A search among crystals that contain tantalum for a given formation energy

Which of 10 crystals that contain tantalum has a formation energy of -2.9426 eV/atom, within 0.0700 eV/atom? To find out, we calculate the formation energy for one candidate after another with vdW-DF-cx in SIESTA.

Earlier calculations already give the mean nearest-neighbour distance of each candidate, as listed in the table below.

```
candidate           mean nearest-neighbour distance (Å)
TaNbC2 (P4/mmm)                                    2.23
ZrTa3Si3Ge (Pm)                                    2.54
TaMo3TeS7 (Cm)                                     2.45
TaRh3 (Cu3Au type)                                 2.73
TaNbSe5 (Cmcm)                                     2.44
Hf3TaN4 (R-3m)                                     2.24
Ta2O5 (Cmmm)                                       1.94
TaVSi2Ge2 (C2)                                     2.56
NaTaS3 (R3c)                                       2.40
TaNbN2 (P-6m2)                                     2.20
```

The choice is guided by a pattern seen in earlier results for crystals that contain tantalum: a larger mean nearest-neighbour distance mostly comes with a higher formation energy.

The first candidate is TaVSi2Ge2, and its formation energy comes out as -0.2860 eV/atom.

Because the result is too high, we choose Ta2O5 next, whose mean nearest-neighbour distance of 1.94 Å is smaller. Its value is -2.9772 eV/atom.

With this result the search is complete, as this crystal is the one we set out to find.